At which strain along [110] under uniaxial stress does the density of Ba2TiMoO6 (P4/mmm) reach 6.710 g/cm³, within 0.006 g/cm³? Calculations with PET-MAD-S 1.6 in UPET 0.3.1 answer this. The settings available for runs are -3.6, -2.4, -1.2 and 0 %, and no others.

At 0 %, the first run yields 6.592 g/cm³. The value so far is too low. We know that stretching a crystal usually lowers its density. This points to -2.4 % as the next setting. It gives 6.671 g/cm³.

A linear estimate from the last two runs points to about -3.6 %. We run at -3.6 %, the closest setting available. The result is 6.708 g/cm³. This is within the tolerance of the target, 6.710 g/cm³. The search ends here, after three runs.

The table gives each run in the sequence in which it was done.

| strain (%) | density (g/cm³) |
|---|---|
| 0 | 6.592 |
| -2.4 | 6.671 |
| -3.6 | 6.708 |